Target for Ge2Pb3Se5 (R-3m): a change in volume per atom of -1.327 %, within 0.200 %. I vary the pressure and calculate each setting with PBEsol in Quantum ESPRESSO 7.5. Runs are possible at 0.5, 1, 1.5 and 2 GPa only, so I have to work with those points.

First run at 1 GPa: -1.647 %. The value is below the target, but one point is not enough to know which way to go. At 2 GPa I get -3.191 %. Wrong direction. Next run at 0.5 GPa, on the other side: -0.848 %. I end the search without a match. -1.327 % lies between the results for 0.5 GPa and 1 GPa, which are neighbours, yet both miss by more than the tolerance. 1 GPa comes nearest with -1.647 %. Interpolating linearly between them, I would expect -1.327 % at about 0.80 GPa.